For CdTe (wurtzite), the pressure is sought that yields a minimum direct gap of 0.76 eV, with a tolerance of 0.01 eV. Answers are obtained from PBEsol calculations carried out with Quantum ESPRESSO. In the present work, only the settings 0, 0.5, 1, 1.5 and 2 GPa were accessible to calculation.

We begin at 0 GPa, which gives 0.66 eV. A result that is too low at the outermost setting leaves only one direction open. The subsequent run therefore used 0.5 GPa, for which the value was 0.69 eV. A linear estimate from the last two runs gives about 1.67 GPa. The nearest setting that can be used is 1.5 GPa, yielding 0.76 eV. This value lies within the tolerance, and the search therefore ends after three runs.